The task is to find the pressure that gives LaCuO2 (R-3m) a density of 5.434 g/cm³. The result may differ from the target by 0.040 g/cm³. Each run uses PBE+U in SIESTA. The available settings are limited to 0, 4, 8 and 16 GPa.

We begin with a run at 8 GPa. This gives 5.604 g/cm³. The current value is too high. From physics, pressure raises the density. The search therefore moves to 0 GPa. This run gives 5.220 g/cm³. A straight line through the last two runs reaches the target at about 4.5 GPa. The nearest available setting is 4 GPa. It gives 5.419 g/cm³. The result falls inside the tolerance. The search is complete.